Which share of C replaced by Si gives NbC (rock salt) a mean nearest-neighbour distance of 2.57 Å, within 0.02 Å? Runs with PBE in Quantum ESPRESSO are used to find it. Runs are available only at 0, 50, 75 and 100 %.

Starting at 0 %, the calculation gives 2.24 Å. The starting setting was the most extreme one available. Its value fell short of the target. Settings on the far side do not exist, so the search moved the other way. With 50 %, the value is 2.42 Å.

A straight line through the last two runs reaches the target at about 92 %. The nearest available setting is 100 %. It gives 2.57 Å. The search finished after three runs. The last result is within the tolerance.